### Which of the crystals of space group Pmn2_1 that contain silicon has the wanted formation energy

Among 9 crystals of space group Pmn2_1 that contain silicon, we look for one whose formation energy is -0.20 eV/atom, allowing 0.03 eV/atom. Each candidate's formation energy is calculated in turn using PET-OMAD-S in UPET. We begin from the mean nearest-neighbour distances obtained in earlier calculations, shown for each candidate in the table that follows.

```
candidate   mean nearest-neighbour distance (Å)
ScNbSi2                                   2.527
Y2Ru2SiGe                                 2.608
Pt2SiGe                                   2.459
Si2Ge3Pb                                  2.431
Lu2Ru2SiGe                                2.575
ZrPtSi2                                   2.571
HfPtSi2                                   2.573
Sc2Ru2SiGe                                2.538
PdPtSi2                                   2.423
```

Since earlier results for crystals of space group Pmn2_1 that contain silicon show that a larger mean nearest-neighbour distance mostly comes with a lower formation energy, we choose the next candidate with this in mind.

For the first candidate, Lu2Ru2SiGe, the calculation gives -0.83 eV/atom. Since the result is below the target, we turn to a crystal with a smaller mean nearest-neighbour distance, namely Si2Ge3Pb (2.431 Å). It gives 0.15 eV/atom. A straight line through the last two results puts the target at a mean nearest-neighbour distance of about 2.482 Å. Of the candidates left, Pt2SiGe comes nearest with 2.459 Å, and it gives -0.62 eV/atom. After three runs, the search stops without finding the crystal it was meant to find. The rule behind the search and the values obtained so far place the wanted mean nearest-neighbour distance between 2.431 Å and 2.459 Å, but no remaining candidate has a mean nearest-neighbour distance in that range. Of the crystals computed, Si2Ge3Pb came closest, with 0.15 eV/atom.